This section searches for the biaxial strain in the (0001) plane that gives InBP2 (R3m) a density of 4.141 g/cm³, with a tolerance of 0.020 g/cm³. All runs use PET-MAD-S 1.6, as implemented in UPET. Calculations are available only at -2.4, -1.2, 0, +1.2 and +2.4 %.

The search begins at 0 %, with a result of 4.287 g/cm³. It is known that stretching a crystal usually lowers its density. With the value so far too high, the search moves to +1.2 %, which yields 4.212 g/cm³. A straight line through the two latest runs meets the target at roughly +2.3 %. The next run is therefore at +2.4 %, the nearest available setting, giving 4.134 g/cm³. This meets the target of 4.141 g/cm³ within the tolerance, and no further runs are needed.